The following question is considered: at which biaxial strain in the (010) plane is a volume per atom of 12.493 Å³ obtained for TiMoN2O2 (C2/m), within 0.020 Å³? It is answered by calculations with PBEsol in VASP. The settings open to calculation are restricted to -1, -0.5, 0, +0.5 and +1 %.

A value of 12.232 Å³ results from the first run, at −1 %. The value obtained so far is too low. Since stretching a crystal usually gives it more volume, the next run is made at 0 %, which gives 12.401 Å³.

From a straight line through the two most recent results, the target is expected at about +0.54 %. At +0.5 %, the closest setting available, 12.486 Å³ is obtained. This is within the tolerance, and the search ends.